Calculations with r2SCAN in the unnamed code were made to find at which pressure the mean nearest-neighbour distance of CdO (rock salt) would come to 2.3211 Å, with a tolerance of 0.0020 Å. Calculations could be performed at 0, 2, 4, 6 and 8 GPa, and at these settings alone.

The first run, at 0 GPa, gave 2.3530 Å. So far the result had been too high. It is known that pressure usually brings the atoms closer together. The search therefore moved to 4 GPa, and this gave 2.3332 Å. A straight line through the last two runs reached the target at about 6.4 GPa. The nearest available setting was 6 GPa, which gave 2.3241 Å. Moving further in the same direction, to 8 GPa, gave 2.3156 Å, since the last step had not gone far enough. Although the target of 2.3211 Å lay between the results of the adjacent settings 6 GPa and 8 GPa, neither result fell within the tolerance. 6 GPa came closest, giving 2.3241 Å. Interpolating linearly between the two results, the target would have been reached at about 6.7 GPa.